In this section I look among 10 crystals of space group R3c for one whose elastic constant C13 is 85.9 GPa, to within 3.0 GPa. Each candidate was calculated in turn with MACE-MPA-0, using MACE 0.3.16.

The following table summarises the formation energy of each candidate, taken from calculations carried out earlier.

| candidate | formation energy (eV/atom) |
|---|---|
| LiTaSe3 | -0.731 |
| LiBiO3 | -1.356 |
| RuBiO3 | -1.102 |
| ScGaO3 | -2.804 |
| TaAgS3 | -0.520 |
| LiTaO3 | -2.878 |
| AlBiSe3 | -0.499 |
| LiTaS3 | -0.931 |
| LuYO3 | -3.750 |
| AlInO3 | -2.391 |

To choose among the candidates, I rely on a trend seen in earlier results for crystals of space group R3c: where the formation energy is higher, the elastic constant C13 is mostly lower.

1. For LiBiO3, the first candidate, I obtain 50.0 GPa.
2. Since the value falls short of the target, the next candidate should have a lower formation energy. I chose ScGaO3 (-2.804 eV/atom) and obtained 99.8 GPa.
3. A straight line through the last two results puts the target at a formation energy of about -2.400 eV/atom. Of the remaining candidates, AlInO3 comes nearest, at -2.391 eV/atom, and it gives 84.7 GPa.

With this, I have found the crystal sought. The search took three runs.